## A target effective electron mass among crystals that contain nitrogen

The question is which of 11 crystals that contain nitrogen reaches an effective electron mass of 0.08 mₑ, to within 0.02 mₑ. Each candidate is calculated in turn using PBE+D3 in GPAW. Before these calculations, the structures were relaxed with a different method, PBEsol. Earlier calculations provide the band gap of each candidate, as listed below.

| candidate | structure | band gap (eV) |
|---|---|---|
| Ga2InN3 | Cm | 0.731 |
| Ge3N4 | P31c | 2.238 |
| Ge3N2O3 | Cmc2_1 | 1.367 |
| Si3N4 | P31c | 4.714 |
| Li4Ge3SnN4O4 | P1 | 2.856 |
| Si3N2O3 | Cmc2_1 | 3.171 |
| Si2N2O | Cmc2_1 | 5.068 |
| ZnSiN2 | P3m1 | 0.774 |
| Sn3N4 | P31c | 0.336 |
| Li4GeSn3N4O4 | P1 | 1.954 |
| Li2GeSnN2O2 | Pc | 2.352 |

The choice was guided by earlier results for crystals that contain nitrogen, among which those with a larger band gap mostly also have a larger effective electron mass.

Starting with Si3N2O3, the calculated effective electron mass is 0.59 mₑ.

The value lies above the target. The next candidate, Sn3N4, has a smaller band gap of 0.336 eV and gives 0.10 mₑ.

This crystal is therefore the one the search was looking for.